For NaF (rock salt), the question is which biaxial strain in the plane normal to [111] gives a volume per atom of 12.19 Å³ within 0.02 Å³. Each run is a PBEsol calculation in the unnamed plane-wave code. Calculations are available only at -2.5, -1.25, -0.83 and 0 %.

Starting at 0 %, the run gives 12.40 Å³. The current result is too high, and stretching a crystal usually gives it more volume. The search therefore moves to −1.25 %. This gives 12.20 Å³. With this run the target of 12.19 Å³ is reached within the tolerance, after two runs in all.